## Searching crystals of space group I4mm that contain nitrogen for a chosen density of states near the Fermi level

Which of 8 crystals of space group I4mm that contain nitrogen had a density of states near the Fermi level of 0.27 states/eV per atom, within 0.01 states/eV per atom? The density of states near the Fermi level was calculated for one candidate at a time with PBE in GPAW 26.7.0. Earlier calculations had already given the mean nearest-neighbour distance of each candidate, as listed below.

| candidate | mean nearest-neighbour distance (Å) |
|---|---|
| ZrHf2C2N | 2.302 |
| Hf3TiCN3 | 2.224 |
| CrWN2 | 2.024 |
| WMoN2 | 2.083 |
| ZrHf3CN3 | 2.275 |
| Hf2NbC2N | 2.264 |
| TiNb2CN2 | 2.153 |
| Hf2TiC2N | 2.231 |

For crystals of space group I4mm that contain nitrogen, earlier results suggested that a larger mean nearest-neighbour distance usually meant a lower density of states near the Fermi level, so the search followed that lead.

The calculation for Hf3TiCN3, the first candidate, gave 0.31 states/eV per atom.

Since the value was above the target, Hf2NbC2N was tried next, with a larger mean nearest-neighbour distance of 2.264 Å. The result was 0.30 states/eV per atom.

The value was too high, pointing to a larger mean nearest-neighbour distance. The next candidate, ZrHf3CN3 with 2.275 Å, gave 0.27 states/eV per atom.

With that result, the search had found its crystal after three runs.